A search among crystals of space group P4/mmm that contain nitrogen for a given density

We look for a crystal among 10 crystals of space group P4/mmm that contain nitrogen whose density is 5.433 g/cm³, to within 0.200 g/cm³. Each candidate is calculated in turn with PBEsol, using VASP 6.6.1. To guide the choice, the table below gives the known mean atomic mass of every candidate.

<table>
<tr><th>candidate</th><th>mean atomic mass (u)</th></tr>
<tr><td>ZrAlCN</td><td>36.06</td></tr>
<tr><td>GaCo6PdN2</td><td>55.78</td></tr>
<tr><td>TaNbCN</td><td>74.97</td></tr>
<tr><td>NbPbNO2</td><td>69.22</td></tr>
<tr><td>TiWCN</td><td>64.43</td></tr>
<tr><td>YScGa2N4</td><td>41.17</td></tr>
<tr><td>Li5HfAs2N</td><td>41.89</td></tr>
<tr><td>GdYN2</td><td>68.54</td></tr>
<tr><td>YMgNO</td><td>35.80</td></tr>
<tr><td>TiAlN2</td><td>25.72</td></tr>
</table>

The choice of candidates is guided by earlier results for crystals of space group P4/mmm that contain nitrogen, in which a higher mean atomic mass mostly came with a higher density. The first candidate is YScGa2N4, and its density comes out as 5.953 g/cm³. To bring the value down, we go to a lower mean atomic mass. The candidate ZrAlCN, at 36.06 u, gives 5.421 g/cm³. This crystal therefore meets the requirement, which completes the search.